# Selection by volume per atom among crystals of two elements

Among 10 crystals of two elements, a crystal with a volume per atom of 13.5 Å³ is sought, within a tolerance of 1.0 Å³. Each candidate is calculated in turn, with AM05 in VASP. The mean atomic mass is already known for every candidate and is listed below.

\begin{tabular}{lr}
\hline
candidate & mean atomic mass (u) \\
\hline
PbS (Cmcm) & 119.63 \\
CsMg3 (Pmm2) & 51.46 \\
CdTe (zinc blende) & 120.00 \\
CoO (WC type) & 37.47 \\
CO2 (I-42d) & 14.67 \\
Cu3N (ReO3 type) & 51.16 \\
In2Au (antifluorite) & 142.20 \\
TiSi2 (Fddd) & 34.68 \\
NaCl (rock salt) & 29.22 \\
LaS (rock salt) & 85.48 \\
\hline
\end{tabular}

In earlier work on crystals of two elements, crystals with a higher mean atomic mass have mostly shown a larger volume per atom. The next candidate is chosen with this in mind.

The first calculation, for CO2, yielded 7.7 Å³.

As the value is too low, the search moved to a higher mean atomic mass, choosing CoO (37.47 u). The calculation gave 8.9 Å³.

The straight line through the two latest results met the target at a mean atomic mass of about 124.87 u, and CdTe, at 120.00 u, was the nearest candidate left. It gave 34.7 Å³.

Drawing a straight line through the previous two results pointed to a mean atomic mass of about 52.18 u. Among those left, CsMg3 (51.46 u) was closest. Its result was 36.5 Å³.

The rule of thumb did not hold for CsMg3, whose result lies further from the target. The mean atomic mass alone is not decisive, so the search proceeds. As the value is too high, the search moved to a lower mean atomic mass, choosing Cu3N (51.16 u). The calculation gave 13.4 Å³.

The result matches the target of 13.5 Å³, so this is the crystal that was looked for. The search took five runs.